At what share of S replaced by O does the Debye temperature of SnS2 (Fd-3m) come to 306 K, within 6 K? To find out, we ran r2SCAN calculations in VASP 6.6.1 at several settings. Runs are only possible at the following settings: 0, 12.5, 50, 75 and 100 %.

At 12.5 %, the first calculation yields 319 K. The value is too high, and one run cannot show which direction helps, so we add a run at 75 %, giving 400 K. Drawing a straight line through the last two results puts the target near 2 %, so we run at 0 %, the closest setting available, and get 303 K. This meets the tolerance, and the search is finished.